Crystals of space group Fddd: picking a crystal by its volume per atom

The search covers 10 crystals of space group Fddd. The goal is a volume per atom of 18.164 Å³ within 0.300 Å³, calculated for each candidate in turn with r2SCAN in the unnamed plane-wave code. For each candidate you already know the mean atomic mass, as listed here.

| candidate | mean atomic mass (u) |
|---|---|
| Ti | 47.9 |
| LiAuO | 73.3 |
| LiAuTe | 110.5 |
| Li2SO4 | 15.7 |
| LiH2N | 5.7 |
| ZrSi2 | 49.1 |
| Ga2Ru | 80.2 |
| TaSi2 | 79.0 |
| Nb | 92.9 |
| In2Ru | 110.2 |

The choice follows a trend from earlier results for crystals of space group Fddd. Where the mean atomic mass is higher, the volume per atom is mostly larger as well.

1. For Li2SO4, the first candidate, you obtain 10.019 Å³.
2. To raise the value, you take LiAuO, with a higher mean atomic mass (73.3 u), and obtain 12.874 Å³.
3. The value is too low. Next is LiAuTe, whose mean atomic mass of 110.5 u is higher, and the result is 26.498 Å³.
4. A linear estimate from the last two results points to a mean atomic mass near 87.7 u. The closest remaining candidate is Nb (92.9 u), which yields 18.358 Å³.

The value is close enough to 18.164 Å³, so this crystal is the answer.